**Crystals of three elements: picking a crystal by its effective electron mass**

Find one of 14 crystals of three elements whose effective electron mass is 0.563 mₑ, within 0.020 mₑ. You compute the candidates one after another using r2SCAN+D3(BJ) in VASP. All calculations use geometries relaxed beforehand with PBEsol.

The table below lists the band gap of each candidate, taken from earlier calculations.

\begin{tabular}{lrr}
\hline
candidate & structure & band gap (eV) \\
\hline
Ga5As4P & R3m & 1.150 \\
AlGa4As5 & I-4 & 1.290 \\
Zn2AsI & R3m & 0.809 \\
SiGe3O8 & R-3 & 2.270 \\
CdPbTe2 & P3m1 & 0.950 \\
MgSiO3 & C2/m & 5.420 \\
GaAlSb2 & Pmc2\_1 & 0.813 \\
Ge2Se3S & C2 & 1.829 \\
Li4GeO4 & Cmcm & 4.965 \\
Al5Sb4As & R3m & 0.801 \\
Mg2Zn3O5 & Imm2 & 2.114 \\
Sn5PbC6 & P3m1 & 0.571 \\
Al3Sb2As & I-4m2 & 1.332 \\
AlGa4Sb5 & I-4 & 0.774 \\
\hline
\end{tabular}

Among crystals of three elements, those with a larger band gap mostly have a larger effective electron mass in earlier results, and this guides our choice.

The search begins with Al3Sb2As. The calculation yields an effective electron mass of 0.198 mₑ. The value is too low. Next is Li4GeO4, whose band gap of 4.965 eV is larger, and the result is 0.574 mₑ. That matches the target of 0.563 mₑ, and the search ends after two runs.